## Search over biaxial strain in the (001) plane for a target density of Si2GeSnO8 (Cmm2)

For Si2GeSnO8 (Cmm2), the biaxial strain in the (001) plane was sought at which the density equalled 5.70 g/cm³ to within 0.01 g/cm³. The density was calculated with rigid-ion Morse using LAMMPS. No settings other than -3, -2, -1 and 0 % could be used for the runs.

The first run, at −2 %, gave 5.63 g/cm³. The current value was too low, and because stretching a crystal usually lowers its density, the search turned to the side this implied. At −3 % the result was 5.70 g/cm³. This value satisfied the tolerance set for the target, and the search finished after two runs in total.